# Finding the strain along [110] under uniaxial stress that gives NiPt2Ru (P4/mmm) a chosen density

My aim was to find the strain along [110] under uniaxial stress for which the density of NiPt2Ru (P4/mmm) comes to 16.91 g/cm³ with an accuracy of 0.02 g/cm³. I did this with PET-OMAD-S in UPET. Runs were possible only at -3.6, -2.4, -1.2 and 0 %, so I had to choose from these values.

The first calculation was at -3.6 %, and the result was 17.20 g/cm³.
Because stretching a crystal usually lowers its density, and my value was too high, I tried -2.4 % next and obtained 17.10 g/cm³.
From a linear estimate based on the last two runs, the target should be at about -0.1 %. I ran the closest available setting, 0 %, and got 16.90 g/cm³.
Because this result is within the tolerance of the target, I did not need any further runs.